## Screening crystals that contain lutetium by elastic constant C13

We calculate the elastic constant C13 of 12 crystals that contain lutetium one after the other with PET-OMat-S in UPET, until a value lies within 3 GPa of 30 GPa. Earlier calculations already provide the volume per atom for each candidate. These values are:

```
candidate   structure  volume per atom (Å³)
LuMnCoSi2       I-4m2                 14.78
LuCo2GeSn        I4mm                 17.31
LuCo5          P6/mmm                 13.36
LuCo3P2        P6/mmm                 12.85
LuMgIn3Tl3      P-4m2                 26.20
Lu3InN4        P4/mmm                 13.35
LuTaP2Cl2        R-3m                 21.42
LuGa2Ni2       I4/mmm                 15.85
Lu2O3           P-3m1                 12.66
LuTlSe2          R-3m                 28.46
LuMgAl3In3      P-4m2                 21.44
LuIn3C3      P6_3/mmc                 16.29
```

Earlier results for crystals that contain lutetium show that those with a larger volume per atom mostly have a lower elastic constant C13. This guides the choice of candidates. The search begins with Lu3InN4, which gives 90 GPa. To bring the value down, LuMgAl3In3 is chosen for its larger volume per atom of 21.44 Å³. It yields 43 GPa. That is too high, so a crystal with a larger volume per atom comes next: LuMgIn3Tl3, with a volume per atom of 26.20 Å³. It gives 30 GPa. This crystal meets the target of 30 GPa, and the search stops here.